Using HSE06 in VASP, we calculate the volume per atom of 14 crystals of four elements one by one until a value of 16.6 Å³, within 0.8 Å³, is found. The table below gives the known mean atomic mass for every candidate.

```
candidate    structure  mean atomic mass (u)
Cu2ZnSnS4        I-42m                 54.93
GaAuHg2Te4         I-4                147.28
MgHg2PbTe4         R3m                142.89
Zr2Hf2SeS7          Cm                 70.23
Cd2Si2Sb3As         C2                 90.15
Mg2ZnCdTe4          Cm                 92.10
TaCuAg2Te4       P-42m                121.33
Nb4Co4SiGe3      P-43m                 71.11
Cd5HgSe2S4        P3m1                 87.40
LiScRhSb         F-43m                 69.14
LaY2Al3O9           Cm                 36.11
Ba2ScTaO6        Fm-3m                 59.66
Mg5TeSe2S2          Cm                 47.12
Nb4Co4Si3Ge      P-43m                 63.69
```

Earlier results for crystals of four elements show that those with a higher mean atomic mass mostly have a larger volume per atom. This guides the choice of candidates.

1. For Ba2ScTaO6, the first candidate, the volume per atom comes out as 13.9 Å³.
2. Since the result falls short of the target, the next candidate has a higher mean atomic mass. This is Zr2Hf2SeS7 (70.23 u), which gives 23.7 Å³.
3. Linear estimation from the last two results points to a mean atomic mass of about 62.57 u. We take Nb4Co4Si3Ge, whose mean atomic mass of 63.69 u is the closest available, and obtain 14.5 Å³.
4. To raise the result, we select LiScRhSb, with a higher mean atomic mass of 69.14 u. Its value is 16.3 Å³.

This matches the target of 16.6 Å³, so the search ends with this crystal.